For AlGa2N3 (I-4m2), the question is which shear strain between [100] and [001] gives a minimum direct gap of 2.481 eV within 0.007 eV. It is answered with PBE calculations, run in Quantum ESPRESSO. Before these calculations, the structures were relaxed with PBEsol. Calculations can be run only at the settings 0, +1.5, +3 and +4.5 %, so the answer has to be taken from among these values.

At +1.5 %, the first run yields 2.455 eV.

The value is below the target, and a single run does not show which way to go. A second run at 0 % gives 2.480 eV. This is within the tolerance of the target, so the search ends after two runs.